The question is which biaxial strain in the (10-10) plane brings the volume per atom of Zr (hcp) to 23.63 Å³, within 0.03 Å³. Calculations with EAM in LAMMPS answer it. Runs are available only at 0, +1, +2 and +3 %.

Run 1 at +2 % yields 23.78 Å³.

The result so far is too high, and stretching a crystal usually gives it more volume. This points to +1 %, which gives 23.61 Å³.

This meets the target. Result: +1 %, 23.61 Å³, after two runs.

Interpolating between the runs gives about +1.12 % for exactly 23.63 Å³.